Which of 11 point defects in crystals that contain molybdenum reaches a substitution energy of -1.04 eV, within 0.09 eV? SevenNet-l3i5+D3(BJ) calculations in SevenNet 0.13.0 test one candidate at a time.

Earlier calculations already provide the changes in volume per atom of the candidates, shown here:

| candidate | crystal structure | defect | change in volume (%) |
|---|---|---|---|
| Mo2TeS3 | P3m1 | Se-doped, cell of 24 atoms | -0.859 |
| W2Mo2Se7S | Pm | P-doped, cell of 24 atoms | -0.591 |
| MoTeSe | P-6m2 | W-doped, cell of 24 atoms | -0.002 |
| W2Mo2Te3S5 | P3m1 | Sb-doped, cell of 36 atoms | -0.220 |
| MoSnS4 | P-6m2 | Sb-doped, cell of 24 atoms | 0.766 |
| Mo2Se3S | P3m1 | Sb-doped, cell of 24 atoms | 4.099 |
| Mo2Te3Se | P3m1 | Br-doped, cell of 24 atoms | 0.962 |
| W3MoTe2Se6 | Pmm2 | I-doped, cell of 24 atoms | 0.701 |
| MoS2 | P6_3/mmc | As-doped, +0.75% biaxial strain in the (0001) plane, cell of 24 atoms | 0.201 |
| WMoSe2S2 | P-6m2 | Te-doped, cell of 24 atoms | 1.398 |
| W2Mo2Se3S5 | P3m1 | Sb-doped, cell of 36 atoms | 1.788 |

Since a larger change in volume per atom has mostly meant a higher substitution energy for point defects in crystals that contain molybdenum in earlier results, the next candidate is picked by its change in volume per atom.

1. Starting with W-doped MoTeSe, the calculated substitution energy is 0.60 eV.
2. To come down, the next choice is Se-doped Mo2TeS3, whose change in volume per atom of -0.859 % is smaller. It gives -0.99 eV.

This crystal fits the target, so the search stops here.